Calculations with PBEsol, run in GPAW, are used here to find the strain along [100] under uniaxial stress that brings the maximum atomic spin moment of MnFeCoNi (Pmm2) to 2.282 μB within 0.005 μB. Not every setting is open to calculation. Runs can be carried out at -0.8, 0, +0.8 and +1.6 % only.

Starting at +0.8 %, the calculation gives 2.243 μB. This lies below the target. A second run at -0.8 % is needed to find the direction, and it gives 2.175 μB. The last two points, joined by a straight line, suggest about +1.72 %. Taking the nearest setting, +1.6 %, the result is 2.279 μB. This lands close enough to the target of 2.282 μB, and the search stops there.